### Screening crystals that contain tantalum by mean nearest-neighbour distance

We calculate the mean nearest-neighbour distance of 11 crystals that contain tantalum with SevenNet-l3i5 in SevenNet 0.13.0, one candidate at a time, until one comes within 0.03 Å of 2.17 Å. We already have the mean atomic mass of all candidates. Here it is:

| candidate | structure | mean atomic mass (u) |
|---|---|---|
| HfTaSi | Ima2 | 129.17 |
| Ta3NbC4 | Pm-3m | 85.47 |
| Ta3Ru2 | P4/mmm | 149.00 |
| Ta3Nb2C5 | Cm | 78.87 |
| ZrTaNb2N4 | P3m1 | 64.25 |
| Ta3NbC4 | P2/c | 85.47 |
| Ta2CuO6 | P-42_1m | 57.94 |
| TaNbAg2O6 | R3 | 58.56 |
| ScTaO4 | Cmmm | 48.32 |
| CsLiTa2O6 | P4/mmm | 59.77 |
| HfTa3Mn2Sb2 | Pm | 134.34 |

Previous results for crystals that contain tantalum show mean nearest-neighbour distance mostly increasing with mean atomic mass, so the candidates are chosen with that in mind.

Our first calculation is for Ta3NbC4 (Pm-3m), with a result of 2.24 Å. Above target. Going to a lower mean atomic mass, we calculate Ta3Nb2C5 (78.87 u) and get 2.27 Å. For Ta3Nb2C5, the value went the wrong way despite the rule of thumb. The mean atomic mass does not tell the whole story. We need to come down, so we try CsLiTa2O6, whose mean atomic mass of 59.77 u is lower. The calculation gives 2.19 Å. This crystal meets the target within the tolerance. The search took three runs in total.